Here the question is which of 13 films that contain cobalt gives a maximum atomic spin moment of 1.704 μB. A deviation of 0.060 μB is allowed. The maximum atomic spin moment is calculated candidate by candidate, using LDA in SIESTA. Earlier calculations give the density of states near the Fermi level of each candidate. The table lists them.

```
candidate        crystal structure                     film  DOS within 0.2 eV of the Fermi level (states/eV per atom)
Fe2CoNi2Rh(100)                  –  12 Å, Rh at the surface                                                       1.38
CoNi2(0001)              CdI2 type                   12.0 Å                                                       1.27
CoCu(11-20)                WC type                    8.6 Å                                                       1.11
MnFe2Co3(010)                    –  12 Å, Mn at the surface                                                       1.21
CdCoIrSi(110)                 P4mm                    4.0 Å                                                       1.23
FeCoNi(010)                   Imm2                    7.0 Å                                                       1.28
MnCoNi2(110)                  Pmmm                    7.9 Å                                                       1.43
Co3Ni2(0001)                     –  10 Å, Ni at the surface                                                       1.22
Fe2Co3Mo(010)                    –  12 Å, Mo at the surface                                                       1.37
CoNiPd2(110)                  Pmmm                    8.5 Å                                                       1.39
Fe2Co3W(010)                     –   12 Å, W at the surface                                                       1.32
Co3Cu2(0001)                     –  10 Å, Cu at the surface                                                       0.87
CoNi2Pd3(100)                 C2/m                   12.8 Å                                                       1.32
```

Earlier results for films that contain cobalt show a trend. Those with a higher density of states near the Fermi level mostly have a larger maximum atomic spin moment. This guides the choice.

The search begins with Fe2Co3Mo(010). The maximum atomic spin moment is 2.475 μB. The result is above the target. A crystal with a lower density of states near the Fermi level is needed. MnFe2Co3(010) has a density of states near the Fermi level of 1.21 states/eV per atom, and it gives 3.024 μB. The result for MnFe2Co3(010) moved away from the target. This goes against the rule of thumb. So the density of states near the Fermi level is not all that counts. The search goes on. As the value is above the target, Co3Cu2(0001) is tried next, having a lower density of states near the Fermi level (0.87 states/eV per atom). It yields 1.526 μB. The value is too low. The next crystal, CoCu(11-20), has a higher density of states near the Fermi level: 1.11 states/eV per atom. It gives 1.714 μB. This is the crystal we were looking for.